We search 11 crystals that contain germanium for a band gap of 1.46 eV, within 0.07 eV, calculating one candidate at a time with LDA in GPAW. Known from earlier work, the volume per atom of each candidate is shown below.

```
candidate                  volume per atom (Å³)
GeSeS (P3m1)                             20.056
ZnGeP2 (I-42d)                           19.208
YTaGe2O8 (I-4)                           10.253
HfGeO3 (cubic perovskite)                13.109
Pd2Pt4Ge3 (Amm2)                         14.637
Ti4Si3Ge (R3)                            14.717
SrAlGeH (P3m1)                           18.211
InGeSbSe4 (I-4m2)                        23.957
Ba2HfGeO6 (P4/mmm)                       12.916
Ag3Ge (P-6m2)                            16.319
Sr2SiGeO6 (P4/mmm)                       10.154
```

Among crystals that contain germanium, a larger volume per atom has mostly gone with a smaller band gap in earlier results, and the search uses this.

First comes Pd2Pt4Ge3, whose band gap is 0.00 eV. This is too low, so a crystal with a smaller volume per atom is next: YTaGe2O8, with 10.253 Å³. It gives 3.45 eV. A straight line through the last two results puts the target at a volume per atom of about 12.782 Å³. Of the remaining candidates, Ba2HfGeO6 comes nearest, with 12.916 Å³, and it gives 1.74 eV. The last two results, joined by a straight line, reach the target at a volume per atom of about 13.352 Å³. Next comes HfGeO3, the closest left at 13.109 Å³, which gives 1.48 eV. Its value matches the target of 1.46 eV within the tolerance, so this is the crystal the search looked for.